Among 16 crystals that contain vanadium, one with a mean nearest-neighbour distance of 2.25 Å, within 0.04 Å, is wanted. The calculations are done with HSE06 in the unnamed plane-wave code, candidate by candidate. Here are the candidates with their mean atomic mass, which is known in advance.

| candidate | structure | mean atomic mass (u) |
|---|---|---|
| VAu3 | Cu3Au type | 160.5 |
| LuVO4 | I4_1/a | 48.3 |
| ZrTaV4 | F-43m | 79.3 |
| VS2 | rutile | 38.4 |
| V7Ru | I4/mmm | 57.2 |
| V7Cu | I4/mmm | 52.5 |
| Ta2V2Si4AsP3 | I4mm | 62.0 |
| VSi2 | Fddd | 35.7 |
| NbVMo2 | F-43m | 83.9 |
| Ta3VCN3 | P3m1 | 81.0 |
| VW | Cmmm | 117.4 |
| ZrV2C | Cmcm | 51.3 |
| VMo | CsCl type | 73.4 |
| TiV2N | P4/nmm | 40.9 |
| V3Rh5 | Amm2 | 83.4 |
| TaVO5 | P-1 | 44.6 |

Earlier results for crystals that contain vanadium show that those with a higher mean atomic mass mostly have a larger mean nearest-neighbour distance. We use this to guide the choice of the next candidate. For VMo, the first candidate, the calculated mean nearest-neighbour distance is 2.63 Å. The value lies above the target. We therefore choose a crystal with a lower mean atomic mass, namely VS2 (38.4 u), which gives 2.26 Å. With a result this close to 2.25 Å, this crystal is the answer, found after two runs.